### Search for a target formation energy among crystals of four elements

We looked for a formation energy of -2.1518 eV/atom, within 0.1000 eV/atom, among 11 crystals of four elements. One candidate at a time was calculated with PBEsol in VASP 6.6.1.

Previous calculations give the mean nearest-neighbour distance of all candidates. They are summarised in the table that follows.

| candidate | mean nearest-neighbour distance (Å) |
|---|---|
| Ti2GeSnO6 (Fm-3m) | 2.10 |
| ScVAlAs (Pm) | 2.56 |
| Ga3InSb2P6 (P-4m2) | 2.44 |
| Hf4Cd3SnO12 (Im-3) | 2.14 |
| Mn2CuSbSe4 (Cm) | 2.44 |
| Y2GaInN4 (P2/m) | 2.29 |
| Al3In3Sb4P2 (P3m1) | 2.57 |
| ZrCo5PtGe6 (Cmm2) | 2.43 |
| Sr2TaAlS6 (C2/m) | 2.49 |
| ZnCu2SiSe4 (I-42m) | 2.35 |
| Lu2YAlO6 (R32) | 1.97 |

Earlier results for crystals of four elements show that those with a larger mean nearest-neighbour distance mostly have a higher formation energy. This trend guides the choice of candidates.

We started with ZnCu2SiSe4, which gave -0.3839 eV/atom. The value was too high. The next candidate, Ti2GeSnO6, has a smaller mean nearest-neighbour distance of 2.10 Å, and it gave -2.2043 eV/atom. It is therefore the crystal that was looked for. The search required two runs.